The question is which of these 13 crystals of space group F-43m has a mean nearest-neighbour distance of 1.9442 Å, within 0.0100 Å. The mean nearest-neighbour distance is calculated with SevenNet-0 in SevenNet, one candidate at a time.

Here is the mean atomic mass for all candidates, which was known beforehand.

```
candidate   mean atomic mass (u)
LaTiAlGeO6                    38
NaLaHfNbO6                    53
SrLaCuTeO6                    51
NaLaHfTiO6                    48
MgZnAl4O8                     23
SrZrHfPbO6                    66
LaTiAlSnO6                    43
TiSiO4                        23
HfNi5                         79
BaSrMgTeO6                    47
SrDyMgSbO6                    49
Li4NiF7                       18
NaLaZrHfO6                    53
```

The choice follows a trend seen in earlier results for crystals of space group F-43m: those with a higher mean atomic mass mostly have a larger mean nearest-neighbour distance as well.

For HfNi5, the first candidate, the result is 2.4832 Å. That is too high, so the next pick has a lower mean atomic mass: LaTiAlGeO6, with 38 u. It gives 2.0595 Å. The result is above the target, so I moved to a crystal with a lower mean atomic mass, namely MgZnAl4O8 at 23 u. It gives 1.9388 Å. That is within the tolerance, so this crystal is the one being looked for.